The aim is to find, among 9 crystals that contain thallium, one with an effective electron mass of 0.38 mₑ to within 0.02 mₑ. Each candidate is calculated in turn with r2SCAN in VASP. All crystals entered the calculations in structures previously relaxed with PBEsol. Earlier calculations already provide the minimum direct gap for every candidate, listed here.

| candidate | structure | minimum direct gap (eV) |
|---|---|---|
| In2TlP3 | P3m1 | 0.3 |
| Tl2HgSiTe4 | I-42m | 0.7 |
| GaTlTeSe | Fmmm | 0.6 |
| LiTl2BiCl6 | P4/mmm | 1.9 |
| Tl3SbS3 | R3m | 1.5 |
| Cs2InTlH6 | Fm-3m | 1.6 |
| TlBiTeSe | R3m | 0.4 |
| LiInTl2Cl6 | P4/mmm | 2.1 |
| NbTlPb2O6 | Amm2 | 2.2 |

Earlier results for crystals that contain thallium show that those with a larger minimum direct gap mostly have a larger effective electron mass. This guides the choice of candidates.

1. First, Cs2InTlH6: the result is 0.41 mₑ.
2. Since the value is above the target, we turn to Tl3SbS3, with a smaller minimum direct gap of 1.5 eV. It returns 0.39 mₑ.

This is within the tolerance, so this crystal is the one sought.